## Which of the crystals of space group P-3m1 that contain oxygen has the wanted degree of spin polarisation near the Fermi level

There are 8 crystals of space group P-3m1 that contain oxygen to choose from. The aim is a degree of spin polarisation near the Fermi level of 100.28 %, within 3.00 %. Candidates are calculated one after the other with PBEsol in Quantum ESPRESSO 7.5. The following table gives one known value per candidate, the mean atomic mass.

| candidate | mean atomic mass (u) |
|---|---|
| ScMn2InO6 | 36.6 |
| Mn2CdGeO6 | 39.1 |
| Li2CrO2 | 19.6 |
| Na2NiGeO4 | 30.2 |
| Na2CuO2 | 28.3 |
| Mn2NiO3 | 36.1 |
| CdFe2SiO6 | 34.8 |
| Li2FeO2 | 20.3 |

Within crystals of space group P-3m1 that contain oxygen, crystals with a higher mean atomic mass mostly show a lower degree of spin polarisation near the Fermi level. This comes from earlier results. It guides which candidate we try.

The first candidate is ScMn2InO6. Its degree of spin polarisation near the Fermi level comes out at 27.01 %.

The value lies below the target. So the next candidate should have a lower mean atomic mass. We take Li2FeO2, whose mean atomic mass is 20.3 u. The result is 100.00 %.

This is within the tolerance of the target. This crystal is the one we were looking for.